The question is which of 9 crystals that contain tantalum comes within 0.080 eV/atom of a formation energy of -1.907 eV/atom. Calculations with PBE in CP2K check one candidate at a time.

Already known for each candidate is the mean atomic mass, listed here:

<table>
<tr><th>candidate</th><th>structure</th><th>mean atomic mass (u)</th></tr>
<tr><td>Ta2Al3Ru3</td><td>Pmmm</td><td>93</td></tr>
<tr><td>TaAl</td><td>P4/mmm</td><td>104</td></tr>
<tr><td>TaSnPbC</td><td>P3m1</td><td>130</td></tr>
<tr><td>HfTa</td><td>Cmmm</td><td>180</td></tr>
<tr><td>TaW</td><td>R-3m</td><td>182</td></tr>
<tr><td>K4TaSbO6</td><td>P3</td><td>46</td></tr>
<tr><td>Lu2TaNbO8</td><td>Immm</td><td>63</td></tr>
<tr><td>Ta5WC6</td><td>Cmmm</td><td>97</td></tr>
<tr><td>TaW2CN2</td><td>Amm2</td><td>98</td></tr>
</table>

Earlier results on crystals that contain tantalum guide the selection. Where the mean atomic mass is higher, the formation energy is mostly higher as well. The search begins with TaW2CN2, whose formation energy is -0.562 eV/atom. The value is too high. Next comes K4TaSbO6, with a lower mean atomic mass of 46 u, and it gives -1.856 eV/atom. This crystal is the one the search looks for, and the search ends after two runs.